Runs with PBEsol in VASP are used to find the biaxial strain in the (0001) plane at which ZnSiO3 (R32) reaches a volume per atom of 9.173 Å³. A deviation of up to 0.020 Å³ is accepted. Calculations are available only at -1, 0, +1 and +2 %.

Run 1 is at 0 % and gives 8.913 Å³. A result that is too low calls for a change of setting. The change is chosen because stretching a crystal usually gives it more volume. +1 % is taken next. It yields 9.043 Å³. The straight line through the last two points gives +2.0 %. The nearest possible setting is +2 %. There the value is 9.177 Å³. The result matches the target of 9.173 Å³ within the tolerance. No further run is needed.